Adjusting the share of As replaced by P to set the lattice parameter a of Ga3CuAs2Te2 (P-4m2)

For Ga3CuAs2Te2 (P-4m2), we searched for the share of As replaced by P yielding a lattice parameter a of 4.0428 Å within 0.0050 Å, with each run calculated at the PET-MAD-S 1.6+D3(BJ) level in UPET. Runs can be carried out only at 0, 25, 50, 75 and 100 %, with no intermediate settings.

We began at 75 %, which yields 4.0191 Å. The result lies below the target. Because the direction of change is not yet known, a second run at 100 % was performed, which gives 3.9953 Å. The linear estimate based on the last two runs is about 50 %, and the closest setting that can be used, 50 %, gives 4.0438 Å. The value is within the tolerance, which ends the search.